This page tracks a search among 9 crystals that contain gallium. The goal is a minimum direct gap of 1.76 eV, give or take 0.08 eV. Candidates are calculated one by one with WC in PySCF. The geometries come from an earlier relaxation with PBEsol. Each candidate comes with a known mean atomic mass, shown here.

```
candidate  structure  mean atomic mass (u)
GaAlP2         P-4m2                 39.66
GaInSe2       Pmn2_1                 85.62
Ga2B2PN3        P3m1                 29.26
AlGaIn2N4      P-42m                 47.80
GaInN2          P3m1                 53.14
GaAl3N4        P-43m                 25.84
YAl2GaN4       P-42m                 33.58
ScGaN2         P-4m2                 35.67
Ga3AlN4        P-43m                 36.52
```

We pick candidates using earlier results for crystals that contain gallium. In that group, a higher mean atomic mass mostly means a smaller minimum direct gap.

First up is Ga3AlN4, with a minimum direct gap of 2.26 eV. The result is above the target. The next candidate should have a higher mean atomic mass. We take AlGaIn2N4, whose mean atomic mass is 47.80 u, and get 0.76 eV. A straight line through the last two points hits the target near a mean atomic mass of 40.28 u. The best remaining match is GaAlP2, at 39.66 u. Its result is 1.57 eV. After three runs, the search ends without a match. The results point to a mean atomic mass between 36.52 u and 39.66 u for the wanted crystal. No candidate left to try has a mean atomic mass in that window. The nearest value came from GaAlP2, with 1.57 eV.